**Searching crystals of two elements for a target density**

For 11 crystals of two elements, the question is which one has a density of 5.1 g/cm³, give or take 0.1 g/cm³. The density of each candidate is calculated in turn with PBE in VASP 6.6.1.

The mean atomic mass is already known for every candidate and is listed below.

```
candidate   structure  mean atomic mass (u)
PdSb        rock salt                114.09
PdB3             P6mm                 34.71
Si5S             Pmma                 28.75
Ca3C8          P6/mmm                 19.67
B3O7            P-6m2                 14.44
Nb3C5            Cmcm                 42.35
LaTe        rock salt                133.25
MgSe3      Cu3Au type                 65.30
As3Te2          P-3m1                 95.99
Si2N               P2                 23.39
Mg2As        P4_2/nmc                 41.18
```

Among crystals of two elements, a higher mean atomic mass has mostly gone with a higher density in earlier results, and the search uses this as a guide.

1. For B3O7, the first candidate, the result is 2.2 g/cm³.
2. The result falls short of the target. Moving to a higher mean atomic mass, the next candidate is MgSe3 (65.30 u), which gives 5.2 g/cm³.

This crystal is the one that was looked for, found after two runs.